Let's find, for BaSr2Ti2SnO9 (P3m1), the biaxial strain in the (11-20) plane at which the volume per atom is 13.08 Å³, allowing 0.03 Å³ either way. The calculations are done with rigid-ion Morse in LAMMPS 22 Jul 2025. The runs available to us cover 0, +1, +2 and +3 %, and nothing in between.

Our first run is at 0 %, and it returns 12.75 Å³. So far the result is too low. We know that stretching a crystal usually gives it more volume. That points us to +2 %, which comes out at 13.10 Å³. That is within the tolerance, so we stop.